This page records a search among 14 films with (110) faces for an ionisation energy of 5.834 eV, with a tolerance of 0.100 eV. Each candidate is calculated in turn with PBEsol in the unnamed plane-wave code.

Earlier calculations provide the band gap for every candidate, shown here.

```
candidate      crystal structure                     film  band gap (eV)
LaNiBi(110)         half-Heusler                    4.7 Å           0.60
Ba2YNbO6(110)              Fm-3m                    8.9 Å           2.40
Ga2InN3(110)                   –  10 Å, In at the surface           0.19
MgZnTe2(110)               I-42d                   15.5 Å           2.02
CuP2(110)                 P2_1/c                    3.5 Å           0.35
LiH(110)               rock salt                   12.6 Å           2.69
Cu2SiS3(110)              Cmc2_1                   16.3 Å           1.06
CsCl(110)              CsCl type                    8.6 Å           4.39
GaN(110)             zinc blende                    6.4 Å           1.65
MoSnO4(110)               I4_1md                    4.7 Å           2.82
Ga2AsP(110)                I-42d                    5.9 Å           0.21
Sr2ZnAsP(110)             Cmc2_1                    4.1 Å           1.09
AlGaInP3(110)             C222_1                    5.3 Å           1.04
HfSiO4(110)             I4_1/amd                    7.0 Å           4.28
```

For films with (110) faces, previous results suggest that the ionisation energy is usually higher when the band gap is larger. This steers the search. We start with CuP2(110), which gives 4.881 eV. The result is too low. Choosing a larger band gap, we take GaN(110), whose band gap is 1.65 eV, and get 5.864 eV. This crystal is the one sought, which ends the search after two runs.